Task: find the biaxial strain in the (111) plane at which the volume per atom of SrGeO3 (cubic perovskite) reaches 11.05 Å³, within 0.03 Å³. Each trial is a PBEsol calculation in SIESTA 5.4.2. You may choose from -3.6, -2.4, -1.2 and 0 %, and no other settings are possible.

The first run, at 0 %, gives 11.29 Å³. So far the result is too high, and it is known that stretching a crystal usually gives it more volume. The search therefore continues with -2.4 % and obtains 10.86 Å³.

From a linear estimate based on the last two runs, the target lies near -1.3 %. The closest setting we can use is -1.2 %, giving 11.07 Å³. With this, the result is within the tolerance and we stop after three runs.